Which of the crystals that contain selenium has the wanted Debye temperature

I search 12 crystals that contain selenium for a Debye temperature of 352.73 K, within 9.00 K. Each candidate gets its own PBEsol calculation in VASP.

I start from the known mean atomic mass of the candidates, listed here.

```
candidate           mean atomic mass (u)
Ga4SeS3 (Pm)                       56.76
IrAsSe (P2_13)                    115.37
Cd4TeSeS2 (Amm2)                   90.04
SnPbTeSe (R3m)                    133.12
Cd5HgSe6 (P31m)                   103.04
Mg6WSeO12 (R-3)                    30.03
NaInSe2 (R-3m)                     73.94
AlPSe4 (I-4)                       62.31
Be3HgSe2S2 (Pmm2)                  56.21
AlCd2AgSe4 (I-42m)                 84.44
Be3CdSe3S (R3m)                    51.05
Be3CdSeS3 (P3m1)                   39.32
```

Earlier results for crystals that contain selenium show that those with a higher mean atomic mass mostly have a lower Debye temperature, and I use that to guide the choice. I start with AlCd2AgSe4, which gives 199.49 K. Since the result lies below the target, I pick Be3CdSe3S, whose mean atomic mass is lower at 51.05 u. It gives 351.39 K. This meets the target 352.73 K within the tolerance, and the search ends with this crystal.